At which biaxial strain in the (001) plane does the minimum direct gap of KLaSn2O6 (I-42m) come to 2.11 eV, to within 0.03 eV? Calculations with r2SCAN in VASP are used to answer this. Calculations are available only at the following settings: -2, -1, 0, +1 and +2 %.

The initial setting is 0 %, and the corresponding result is 2.42 eV. The result lies above the target. To establish the direction of the trend, a second run is performed at −1 %, with the result 2.57 eV.

The straight line defined by the last two runs meets the target at approximately +2.1 %. The next run is therefore made at +2 %, the nearest available setting, giving 2.12 eV. This value meets the target of 2.11 eV within the tolerance, which concludes the search.